At what share of Si replaced by Sn does Si (diamond) have a density of 3.0 g/cm³, within 0.2 g/cm³? Calculations with PET-OMAD-S in UPET 0.3.1 answer this. Calculations are available only at the following settings: 0, 12.5, 62.5, 75 and 100 %.

The first run, at 62.5 %, gives 4.9 g/cm³. This is too high. A single run does not show which way to go, so a second run is made at 75 %. It gives 5.2 g/cm³. With the previous step in the wrong direction, the run at 12.5 % follows and returns 3.0 g/cm³. The search is complete after three runs, since the result lies within the tolerance.